Among 11 films with (11-20) faces, a crystal with a surface energy of 0.161 J/m², within 0.040 J/m², is sought. Candidates are calculated one after the other with PET-MAD-S 1.6 in UPET 0.3.1.

The following table lists the mean nearest-neighbour distance of the candidates, taken from earlier calculations.

| candidate | crystal structure | film | mean nearest-neighbour distance (Å) |
|---|---|---|---|
| Na2Li2TeSe(11-20) | R3m | 11.8 Å | 2.744 |
| AgAu2(11-20) | P-3m1 | 5.8 Å | 2.758 |
| InAlSb2(11-20) | R3m | 4.5 Å | 2.666 |
| Ga2In2As3P(11-20) | R3m | 8.2 Å | 2.460 |
| Cs2SnF6(11-20) | P-3m1 | 12.6 Å | 2.196 |
| Al5SbAs3P(11-20) | R3m | 6.0 Å | 2.428 |
| GeSn4Te5(11-20) | R-3m | 4.4 Å | 2.895 |
| GaInTe2(11-20) | R-3m | 4.3 Å | 2.858 |
| Zn5Se2S3(11-20) | R3m | 5.7 Å | 2.308 |
| CdSnTe2(11-20) | R-3m | 6.5 Å | 2.892 |
| MgGeN2(11-20) | R3m | 8.0 Å | 1.852 |

Among films with (11-20) faces, a larger mean nearest-neighbour distance has mostly been found together with a lower surface energy in earlier results. The choice of the next candidate is guided by this.

A first calculation was made for InAlSb2(11-20), giving 0.457 J/m². Since the result was too high, GeSn4Te5(11-20) was chosen next for its larger mean nearest-neighbour distance of 2.895 Å. A value of 0.182 J/m² was obtained. This is the crystal that was looked for, and no further candidates are examined. In total, two runs were required.